Search over strain along [001] under uniaxial stress for a specified birefringence of BaTiO3 (P4mm)

For BaTiO3 (P4mm), the strain along [001] under uniaxial stress is sought at which the birefringence equals -0.2163 to within 0.0009. The birefringence is calculated with PBE using VASP. Calculations could be carried out only at the following settings: -0.5, 0, +0.5 and +1 %.

The series began at -0.5 %, with a result of -0.1985.
Because the first run was made at the extreme setting and its result was too high, the search can proceed in one direction only. The run at 0 % followed and gave -0.2055.
A straight line through the last two runs reaches the target at about +0.77 %. The nearest available setting, +1 %, gave -0.2169.
The target is thus met within the tolerance, and the search concludes.